Looking among 12 crystals of space group P6_3mc for a minimum optical phonon frequency of 68.6 cm⁻¹ within 2.0 cm⁻¹. Minimum optical phonon frequency is calculated for one candidate at a time, with PET-OMat-S+D3(BJ) in UPET 0.3.1.

The table gives the mean nearest-neighbour distance of each candidate, taken from earlier calculations.

```
candidate  mean nearest-neighbour distance (Å)
ZnPbTe2                                  2.757
Ga2SeS                                   2.412
SiSnC2                                   1.950
NaFeN                                    2.050
MgZnSe2                                  2.479
GaInSe2                                  2.576
TaInC2                                   2.056
NbGaC2                                   2.031
NbInC2                                   2.061
MoTeSe                                   2.595
Al2SeS                                   2.384
ZnS                                      2.329
```

Among crystals of space group P6_3mc, a larger mean nearest-neighbour distance has mostly gone with a lower minimum optical phonon frequency in earlier results. The choice follows this.

1. First candidate: ZnS, minimum optical phonon frequency 56.4 cm⁻¹.
2. The value lies below the target, and a candidate with a smaller mean nearest-neighbour distance is taken: NbInC2 (2.061 Å), which gives 49.0 cm⁻¹.
3. Against the rule of thumb, NbInC2 lies further from the target. Mean nearest-neighbour distance is not the whole story. Continuing. Since that falls short, I pick SiSnC2, with the smaller mean nearest-neighbour distance of 1.950 Å. Its result is 85.5 cm⁻¹.
4. Linear estimate from the last two results: mean nearest-neighbour distance about 2.001 Å. Closest remaining is NbGaC2, at 2.031 Å, giving 67.3 cm⁻¹.

It is within tolerance, so this is the crystal sought.